The aim is to find the pressure at which FePt (P4/mmm) has a c-axis product of resistivity and mean free path of 10.35 ×10⁻¹⁶ Ω m², to within 0.02 ×10⁻¹⁶ Ω m². Each run uses PBE in VASP. Results can be obtained at 0, 5, 10 and 20 GPa, but not at intermediate settings.

A first calculation at 0 GPa yields 10.47 ×10⁻¹⁶ Ω m². A value too high at the extreme setting leaves settings on one side only. Of these, 5 GPa comes next. Its result is 10.36 ×10⁻¹⁶ Ω m². This is within the tolerance, and the search ends.